We look for the pressure that brings the lattice parameter c of WO3 (P6/mmm) to 3.757 Å, with a tolerance of 0.005 Å, using SevenNet-0 calculations in SevenNet 0.13.0. The runs are restricted to 0, 5, 10 and 20 GPa, and no other settings can be used.

At 5 GPa, the first calculation gives 3.831 Å.

The value so far is too high. Since pressure usually shortens the lattice parameters, the next setting should be 10 GPa, which gives 3.804 Å.

A straight line through the last two runs reaches the target at about 18.7 GPa. The nearest available setting is 20 GPa, which gives 3.758 Å.

The target of 3.757 Å is met within the tolerance, and the search ends here.